# Longitudinal speed of sound of GaSb (zinc blende) as a function of share of Ga replaced by Al

At what share of Ga replaced by Al is the longitudinal speed of sound of GaSb (zinc blende) equal to 3.851 km/s, within 0.030 km/s? PET-OMAD-S calculations in UPET 0.3.1 give the answer. The available settings are 0, 25, 50, 75 and 100 %, and no others can be run.

The search starts at 75 %, with a result of 4.322 km/s. The result is too high, and a single run cannot tell which way to move. At 50 % it is 4.161 km/s. The last two results, joined by a straight line, hit the target at about 2 %. A run at 0 %, the nearest setting, gives 3.851 km/s. Close enough to the target. Search finished after three runs.